**Finding a given bulk modulus among crystals of space group P3m1 that contain phosphorus**

Task: find which of 10 crystals of space group P3m1 that contain phosphorus has a bulk modulus of 58.38 GPa, within 2.00 GPa. Bulk modulus calculated one candidate at a time with PET-MAD-S 1.6 in UPET 0.3.1. From earlier calculations, volume per atom is already available for each candidate:

```
candidate     volume per atom (Å³)
K2Sn2SbP                     32.96
InBP2                        18.14
AlGa2As2P                    22.00
Al3SbPN                      19.18
Al3Ga3AsP5                   20.81
Ca2PCl                       28.59
AlIn2Sb2P                    29.79
ScAlP2                       23.39
Ga2In2SbAsP2                 25.66
InBAsP                       19.33
```

Guide for the search: in earlier results for crystals of space group P3m1 that contain phosphorus, bulk modulus mostly falls as volume per atom rises, a larger volume per atom going with a lower bulk modulus.

Run 1, Al3SbPN: bulk modulus 79.74 GPa. Above target, so larger volume per atom next: ScAlP2, volume per atom 23.39 Å³, gives 72.13 GPa. Linear estimate: volume per atom about 31.00 Å³. Closest remaining candidate AlIn2Sb2P (29.79 Å³): 51.53 GPa. Linear estimate puts the volume per atom at about 27.66 Å³, so Ca2PCl (28.59 Å³) is next. It gives 39.35 GPa. Ca2PCl moved the result away from the target, against the rule of thumb. Volume per atom does not decide alone. Search continues. To bring the result up, Ga2In2SbAsP2 is calculated next, with a smaller volume per atom of 25.66 Å³. It gives 58.48 GPa. That meets the target of 58.38 GPa, so this crystal is the one looked for. Stopped after five runs.